Among 8 crystals of space group Cmmm, we look for a formation energy of -1.107 eV/atom, allowing a tolerance of 0.060 eV/atom. The formation energy is computed with WC in SIESTA, one candidate at a time.

Each candidate's mean atomic mass is available beforehand and is shown below.

| candidate | mean atomic mass (u) |
|---|---|
| NbSeO | 62.6 |
| InTl2Br3 | 127.2 |
| HfTi3S4O4 | 42.9 |
| ZrTiSe4 | 75.8 |
| ZrHfCo4Si4 | 61.8 |
| Hg4TeSe3 | 145.9 |
| HfNb5N6 | 60.6 |
| SrZr2SnO6 | 48.5 |

For crystals of space group Cmmm, earlier results indicate that the formation energy is mostly higher when the mean atomic mass is higher. The search makes use of this. A first calculation for SrZr2SnO6 yields -3.098 eV/atom. This is too low, so a crystal with a higher mean atomic mass comes next: InTl2Br3, whose mean atomic mass is 127.2 u. It gives -0.947 eV/atom. The value exceeds the target, so we turn to a lower mean atomic mass and calculate ZrTiSe4 (75.8 u), which yields -1.127 eV/atom. No further crystals need to be examined, since this one meets the target within the tolerance.